# The pressure that gives YTaO4 (P-4m2) a chosen volume per atom

This entry finds the pressure at which the volume per atom of YTaO4 (P-4m2) reaches 11.70 Å³, within 0.03 Å³. Calculations with PBE in SIESTA 5.4.2 supply each value. Runs are possible at 0, 2.5, 5, 7.5 and 10 GPa only.

The first run, at 2.5 GPa, gives 11.53 Å³.

So far the result is too low, and pressure lowers the volume per atom. The next run therefore uses 0 GPa and yields 11.69 Å³. This lies within the tolerance, so the search stops here.